Among 9 crystals that contain hydrogen, the one with a band gap of 4.785 eV, within 0.200 eV, is sought. Candidates are calculated one after another with r2SCAN, using Quantum ESPRESSO. The crystal structures were relaxed beforehand with PBE+D3(BJ), a different method from the one used for these values. The following table gives the known mean atomic mass of every candidate.

\begin{tabular}{lrr}
\hline
candidate & structure & mean atomic mass (u) \\
\hline
LiH2N & P4\_2/ncm & 6 \\
H2O & C222\_1 & 6 \\
HC & P-3m1 & 7 \\
SrHBr & P4/nmm & 56 \\
TaNbH2S6 & R3 & 47 \\
Rb5PH2 & P4/mmm & 58 \\
SrHCl & P4/nmm & 41 \\
LiHO & P4/nmm & 8 \\
SrHI & P4/nmm & 72 \\
\hline
\end{tabular}

Earlier results for crystals that contain hydrogen show that a higher mean atomic mass mostly goes with a smaller band gap. This tendency guided the choice of candidates.

SrHCl is calculated first and gives 4.522 eV. The value falls short of the target. The next candidate therefore has a lower mean atomic mass: LiHO, at 8 u, which gives 4.906 eV. Its value lies within the tolerance, and it is thus the crystal sought.